A crystal with a chosen minimum optical phonon frequency among crystals of the Cu3Au type

Among 11 crystals of the Cu3Au type, we look for one with a minimum optical phonon frequency of 92 cm⁻¹, within 1 cm⁻¹. Each candidate is calculated in turn with optB88-vdW in SIESTA.

The candidates and their mean nearest-neighbour distances, as found in earlier calculations, are these:

```
candidate  mean nearest-neighbour distance (Å)
FePt3                                   2.7726
AlPt3                                   2.7818
NiPt3                                   2.7476
Al3Rh                                   2.7579
Ag3Au                                   2.9380
Al3Ag                                   2.9063
InAg3                                   3.0029
TiPt3                                   2.7949
Ag3Sn                                   3.0270
MgAg3                                   2.9349
CrPt3                                   2.7718
```

Previous work on crystals of the Cu3Au type shows that their mean nearest-neighbour distances and minimum optical phonon frequencies mostly move in opposite directions, which guides the selection.

First comes FePt3, whose minimum optical phonon frequency is 98 cm⁻¹. The last value is too high. A larger mean nearest-neighbour distance points to TiPt3, at 2.7949 Å, which gives 92 cm⁻¹. Its value matches the target of 92 cm⁻¹ within the tolerance, so this is the crystal the search looked for.